Tuning the lattice parameter a of Zn2SnO4 (spinel) through the share of Zn replaced by Mg

We search for the share of Zn replaced by Mg that gives Zn2SnO4 (spinel) a lattice parameter a of 8.735 Å within 0.003 Å. The lattice parameter a is calculated with PBE in the unnamed code. Only the settings 0, 25, 50 and 75 % are available for calculation.

At 0 %, the first run yields 8.756 Å.

A value that is too high at the end of the range leaves only one direction open. This was the case for the first run. The next run used 25 %. The calculation gave 8.736 Å.

The target is met within the tolerance. The search ends with this run.